This memo records a search for the strain along [100] under uniaxial stress at which Mn2PI (Cm) reaches a minimum direct gap of 2.37 eV, give or take 0.01 eV. All runs use HSE06 in VASP. All structures used here had already been relaxed with PBE. For this check, calculations are possible at -3, -2, -1 and 0 % only, and I cannot add intermediate settings.

At 0 % the result is 2.35 eV.

I began at one end of the available settings. The value was too low, so the only settings left to try were on one side, and I continued with -1 %. It gave 2.37 eV. That is within tolerance, so I stopped there.